Here the target is a minimum direct gap of 2.01 eV, within 0.05 eV. There are 8 crystals that contain gallium to choose from. We work through them one at a time with RPBE in GPAW. The table below gives the known mean atomic mass of each candidate.

| candidate | structure | mean atomic mass (u) |
|---|---|---|
| Ga3AsP2 | Imm2 | 57.7 |
| Ga2AsP | P-4m2 | 61.3 |
| AlGa2P3 | I-4m2 | 43.2 |
| AlGa2N3 | I-4m2 | 34.7 |
| GaAlAs2 | P-4m2 | 61.6 |
| LuAlGaN3 | Imm2 | 52.3 |
| AlGa2As3 | I-4m2 | 65.2 |
| GaAlSb2 | P-4m2 | 85.1 |

Earlier work on crystals that contain gallium helps here. In those crystals, the minimum direct gap mostly falls as the mean atomic mass rises. So we pick candidates accordingly. Start with GaAlAs2. The calculated minimum direct gap is 0.79 eV. This is below the target. Next comes AlGa2N3, whose mean atomic mass is lower: 34.7 u. It gives 2.03 eV. That is the crystal we wanted. It took two runs.